For Si3Ge6Sn5 (R3m) I wanted the biaxial strain in the (0001) plane at which the density reaches 5.09 g/cm³, within 0.01 g/cm³. I searched for it with PET-OMat-S+D3(BJ) calculations in UPET. The settings are limited to -1.5, -1, -0.5 and 0 %, so any run has to use one of them.

I began with a run at -1 % and got 5.06 g/cm³.

At this point the result was too low. It is known that stretching a crystal usually lowers its density, and that told me which side to search on. The next setting was -1.5 %, with a result of 5.10 g/cm³.

Since this lies within the tolerance, no further runs were needed. The search took two runs in total.

Between the runs, an interpolation puts the exact value of 5.09 g/cm³ at about -1.375 %.